### Looking for a target minimum optical phonon frequency among crystals of space group Pm that contain tin

The question here is which of 9 crystals of space group Pm that contain tin has a minimum optical phonon frequency of 32.00 cm⁻¹, within 2.00 cm⁻¹. We calculate the minimum optical phonon frequency for one candidate at a time with SevenNet-0 in SevenNet. For each candidate, the volume per atom is already known from earlier calculations:

```
candidate    volume per atom (Å³)
NiAg2Sn                    17.523
Ni3Ag2PdSn2                15.577
Zn3AlAg3Sn                 18.253
InAg7AuSn                  19.487
Cu3Ag9Sn4                  18.234
Ag2PdSn                    18.416
CuAg2Sn                    17.825
Ge3Sn2Pb3                  34.660
Si2GeSnO8                   9.535
```

To choose among the candidates, we lean on earlier results for crystals of space group Pm that contain tin. In those, a larger volume per atom mostly came with a lower minimum optical phonon frequency.

We start with Ge3Sn2Pb3, which gives 25.13 cm⁻¹. That is too low. The next candidate, InAg7AuSn, has a smaller volume per atom (19.487 Å³) and gives 28.22 cm⁻¹. That is too low, so we pick a crystal with a smaller volume per atom next: Ag2PdSn, whose volume per atom is 18.416 Å³. It gives 31.78 cm⁻¹. The result falls inside the tolerance, so this crystal is the one we were after.